## Density of Al (fcc) as a function of pressure

We search for the pressure that brings the density of Al (fcc) to 3.17 g/cm³ within 0.03 g/cm³, using r2SCAN in the unnamed plane-wave code. The setup permits calculations at 0, 2.1, 15 and 22.5 GPa and at no other settings.

We start at 0 GPa and obtain 2.82 g/cm³. The current result is too low, and pressure raises the density. The search therefore tries 15 GPa next and obtains 3.19 g/cm³. The result lies within the tolerance, which ends the search after two runs.